r2SCAN calculations in VASP 6.6.1 locate the pressure that gives Na3Sb (P6_3/mmc) a band gap of 0.996 eV, within 0.009 eV. The setup permits calculations at 0, 0.5, 1 and 1.5 GPa and at no other settings.

Starting at 1 GPa, the result is 1.127 eV. The value exceeds the target. A single run gives no direction, so we try 0.5 GPa next and get 1.060 eV.

A linear estimate from the last two results points to roughly 0.02 GPa, so the next run goes to 0 GPa, the closest available setting, and returns 0.996 eV. That meets the target of 0.996 eV within the tolerance, and the search stops.